I looked for a crystal among 10 crystals of space group C2 with a Young's modulus of 84 GPa, within 6 GPa, calculating the Young's modulus for one candidate at a time with MACE-MPA-0+D3(BJ) in MACE 0.3.16.

From earlier calculations, I have the following values of mean nearest-neighbour distance for the candidates.

```
candidate     mean nearest-neighbour distance (Å)
Ga2In8As8PN                                 2.484
LaLuTa2O8                                   1.981
Al3AsP2O12                                  1.619
Si4GeSnO12                                  1.655
Li4Cd2SiGeO8                                1.831
NaSbP2Se6                                   2.343
YScN2                                       2.286
Nb2BiSbCl16                                 2.394
ZnCdP2O7                                    1.649
ZrHf2Ti2S10                                 2.459
```

To choose among the candidates, I relied on earlier results for crystals of space group C2: in these, the Young's modulus is mostly lower where the mean nearest-neighbour distance is larger.

For the first candidate, ZnCdP2O7, the calculation gives 118 GPa. The value is above the target. Moving to a larger mean nearest-neighbour distance, I calculated Li4Cd2SiGeO8, whose mean nearest-neighbour distance is 1.831 Å, and found 84 GPa. The search therefore ends here, with this crystal as the one sought.